The task is to find which of 10 crystals of four elements has a transverse speed of sound of 1.645 km/s, within 0.080 km/s. For this, the transverse speed of sound of one candidate after another is calculated with PBE, using VASP.

Before the search is started, the known values of volume per atom for the candidates are listed, taken from earlier calculations.

| candidate | structure | volume per atom (Å³) |
|---|---|---|
| K2TaSbO6 | Fm-3m | 12.992 |
| GaIn2As2P | P3m1 | 26.653 |
| Ba2Sn3PbO9 | P4/mmm | 14.412 |
| MgZn2Hg3S6 | P3m1 | 23.954 |
| SrNbAsO6 | P312 | 13.978 |
| Rb2CdHgF6 | Fm-3m | 19.023 |
| Cd3HgSe2S2 | Cm | 28.155 |
| AlAgPtIr | P4mm | 15.473 |
| BaCaRu2O6 | Fm-3m | 12.633 |
| Al2GaAsN2 | Imm2 | 14.093 |

Earlier results for crystals of four elements show that those with a larger volume per atom mostly have a lower transverse speed of sound. This is used to guide the choice of the next candidate.

First, AlAgPtIr is calculated, and a value of 1.976 km/s is found.

A larger volume per atom should bring the value down, so Rb2CdHgF6 is chosen, with 19.023 Å³. Its result is 1.808 km/s.

By a linear estimate through the last two points, a volume per atom of about 22.467 Å³ would be needed. Of the candidates not yet calculated, MgZn2Hg3S6 comes nearest, at 23.954 Å³, and its result is 1.875 km/s.

The result for MgZn2Hg3S6 has moved away from the target, against the rule of thumb. So volume per atom is not all that counts, and the search is continued. A larger volume per atom should bring the value down, so GaIn2As2P is chosen, with 26.653 Å³. Its result is 2.426 km/s.

With GaIn2As2P, the search has moved away from the target, contrary to the rule of thumb. Volume per atom is thus only a rough guide, and further candidates are tried. A larger volume per atom should bring the value down, so Cd3HgSe2S2 is chosen, with 28.155 Å³. Its result is 1.653 km/s.

The crystal that was sought has thus been found.